Which of 11 films that contain scandium has a density of states near the Fermi level of 1.17 states/eV per atom, within 0.05 states/eV per atom? The density of states near the Fermi level is calculated with PBE in Quantum ESPRESSO, one candidate at a time. Mean nearest-neighbour distance for each candidate, from earlier calculations:

```
candidate	crystal structure	film	mean nearest-neighbour distance (Å)
ScIn2S3(001)	–	8 Å, In at the surface	2.6456
LiSc2Ga2(100)	P4/mbm	13.7 Å	2.7237
LiSc2Pt(110)	Heusler	7.0 Å	2.7869
ScNi2Si2(100)	I4/mmm	5.7 Å	2.3552
LiScBC2(110)	–	9 Å, Li at the surface	1.7229
LaScSi(100)	I4/mmm	6.5 Å	2.9177
La3ScIn2(10-10)	P-3m1	9.6 Å	3.2401
ScHf3(0001)	P6_3/mmc	7.6 Å	3.0624
Sc3TeSe2(110)	–	12 Å, Te at the surface	2.6902
ScTiCN(11-20)	R3m	7.8 Å	2.0856
ScGaBC2(110)	–	9 Å, Ga at the surface	1.7541
```

For films that contain scandium, earlier results link a larger mean nearest-neighbour distance mostly to a higher density of states near the Fermi level. The next candidate is picked accordingly.

The first candidate is ScTiCN(11-20), with a density of states near the Fermi level of 0.27 states/eV per atom.

The result is too low. LaScSi(100), with the larger mean nearest-neighbour distance of 2.9177 Å, follows and gives 1.57 states/eV per atom.

Linear estimate from the last two results: mean nearest-neighbour distance about 2.6617 Å. Closest remaining: ScIn2S3(001) at 2.6456 Å, result 0.92 states/eV per atom.

The last two results, joined by a straight line, point to a mean nearest-neighbour distance near 2.7503 Å. LiSc2Ga2(100), at 2.7237 Å, comes nearest and gives 1.00 states/eV per atom.

Below the target, so a larger mean nearest-neighbour distance is needed: LiSc2Pt(110), at 2.7869 Å, gives 1.19 states/eV per atom.

The result meets 1.17 states/eV per atom within the tolerance, and this crystal is the one looked for.